Finding the biaxial strain in the (001) plane that gives Ba2TaAlO6 (P4/mmm) a chosen minimum direct gap

This section asks what biaxial strain in the (001) plane brings the minimum direct gap of Ba2TaAlO6 (P4/mmm) to 1.27 eV. A tolerance of 0.01 eV applies, and the calculations use RPBE in GPAW 26.7.0. The atomic positions and cell shapes had been optimised with PBEsol in advance. No settings other than -2, -1, 0, +1 and +2 % can be run.

The initial run is made at 0 % and gives 1.37 eV. This value is too high. One run does not show which way to move, so a second run is made at -1 %. It gives 1.43 eV. Fitting a straight line through the last two runs suggests about +1.7 %. At +2 %, the nearest available setting, the value is 1.27 eV. This result is within the tolerance. No further run is needed.

For reference, the runs are listed below. The order follows the sequence of the calculations.

```
strain (%)  minimum direct gap (eV)
0                              1.37
-1                             1.43
2                              1.27
```